**Strain along [100] under uniaxial stress required for a target volume per atom in In8As3P5 (Pm)**

The question is which strain along [100] under uniaxial stress brings the volume per atom of In8As3P5 (Pm) to 27.64 Å³, with a tolerance of 0.02 Å³. It is answered with PBE calculations in Quantum ESPRESSO 7.5. Only the following settings can be computed: 0, +0.8, +1.6 and +2.4 %.

The initial run is at 0 %. It gives 27.52 Å³. The value so far is too low. Since stretching a crystal usually gives it more volume, the next setting is +1.6 %, which gives 27.80 Å³. A straight line through the last two runs reaches the target at about +0.69 %. The nearest available setting is +0.8 %, which gives 27.65 Å³. The value falls inside the tolerance, which ends the search.